The aim is to find, by calculation with PET-OMat-S in UPET 0.3.1, the biaxial strain in the (100) plane for which the density of Sr3TiMoO7 (I4mm) equals 5.220 g/cm³ within 0.010 g/cm³. Calculations are available at 0, +1, +2 and +3 % and at no other settings.

We begin at +1 %, where the calculation yields 5.154 g/cm³. It is known that stretching a crystal usually lowers its density. Given a value that is too low, the search turns to 0 %, where the result is 5.218 g/cm³. Here the result agrees with the target of 5.220 g/cm³ to within the tolerance, and the search closes after two runs.